### Search among crystals that contain silicon for a given formation energy

The question is which of 8 crystals that contain silicon reaches a formation energy of −0.743 eV/atom, within 0.070 eV/atom. Each candidate is calculated in turn, with MACE-MPA-0 in MACE.

Earlier calculations give the volume per atom of each candidate. The table lists them.

```
candidate   structure  volume per atom (Å³)
NaGaSiGeO6         C2                11.472
MgScPtSi       P6_3mc                17.463
In2Si2O7         C2/m                12.439
Y2Si3N4O3     P-42_1m                11.994
Ti3VSi2Ge2       Pmmm                14.986
Si3Ge3Sn2          Cm                24.725
Pd2SiGe        Pmn2_1                15.523
Li2HgSiSe4      I-42m                24.706
```

Guide for the search: in earlier results for crystals that contain silicon, the formation energy is mostly higher where the volume per atom is larger.

The search starts with Si3Ge3Sn2. Result: 0.065 eV/atom.

Too high. So the next candidate has a smaller volume per atom. This is Li2HgSiSe4, at 24.706 Å³. Result: −0.724 eV/atom.

This crystal is the one sought. The search ends.